We search 16 crystals of space group Cmm2 for a formation energy of 0.3398 eV/atom, allowing a deviation of 0.0300 eV/atom. The calculations, one candidate at a time, use LDA in CP2K.

The table below lists the mean nearest-neighbour distance of every candidate, taken from earlier calculations.

\begin{tabular}{lr}
\hline
candidate & mean nearest-neighbour distance (Å) \\
\hline
Al3GaSb2As2 & 2.51 \\
ZnSn5Se6 & 2.75 \\
AlGaIn2As2P2 & 2.43 \\
Si5GeSn2 & 2.42 \\
Al2Ga2SbAs3 & 2.47 \\
CdSn5Se6 & 2.82 \\
Cu3AsSe2S2 & 2.27 \\
AlIn3As2P2 & 2.46 \\
Ge2Sn3C3 & 1.97 \\
Si2Ge3Pb2C & 2.24 \\
Al7CoCu4 & 2.38 \\
Si5Sn2C & 2.18 \\
Si5Sn2Pb & 2.45 \\
MgSn5Se6 & 2.78 \\
GaB3Sb2P2 & 2.12 \\
Ga2In2Sb3P & 2.54 \\
\hline
\end{tabular}

Among crystals of space group Cmm2, earlier results show that the formation energy is mostly lower when the mean nearest-neighbour distance is larger, which gives us a sensible order in which to test the candidates. The first candidate is ZnSn5Se6, and the calculation gives -0.2484 eV/atom. Because the value is below the target, we look for a smaller mean nearest-neighbour distance and take Al7CoCu4 (2.38 Å). Its result is -0.1421 eV/atom. Too low. A crystal with a smaller mean nearest-neighbour distance should bring us closer, so we try Ge2Sn3C3 with 1.97 Å, which gives 0.7637 eV/atom. From the last two results, a linear estimate gives a mean nearest-neighbour distance of roughly 2.16 Å. Among the candidates left, Si5Sn2C is nearest with 2.18 Å. The result is 0.3574 eV/atom. This crystal is therefore the one we were looking for, and the search ends here.